Which of 12 crystals of three elements has an effective electron mass of 0.42 mₑ, give or take 0.03 mₑ? To answer this, we calculate the effective electron mass of one candidate after another, using PBEsol in FLEUR. The structures entering these calculations come from an earlier relaxation with r2SCAN. The table below lists the band gap of every candidate, taken from earlier calculations.

```
candidate     structure  band gap (eV)
NaTlO2             R-3m           0.66
ScAlO3             C2/c           4.00
TlAgTe           P4/nmm           0.34
LiAlC      half-Heusler           0.73
NaAgCl2          P4/mmm           1.17
RbICl2             R-3m           2.02
LuInN2         I4_1/amd           1.07
Mg5Zn2O7           C2/m           2.95
LiGaC      half-Heusler           0.93
K2BrCl             R-3m           4.44
Sc4InN5            Immm           0.54
Ba3SeS2           P-3m1           1.99
```

Among crystals of three elements, earlier results show that the effective electron mass is mostly larger when the band gap is larger, which gives us a sensible order in which to test the candidates.

Our first choice is LuInN2. Its effective electron mass is 0.13 mₑ.

The result lies below the target. Following the rule of thumb, we pick a crystal whose band gap is larger, namely Ba3SeS2 (1.99 eV), and obtain 0.43 mₑ.

This crystal is therefore the one we were looking for, and the search ends here.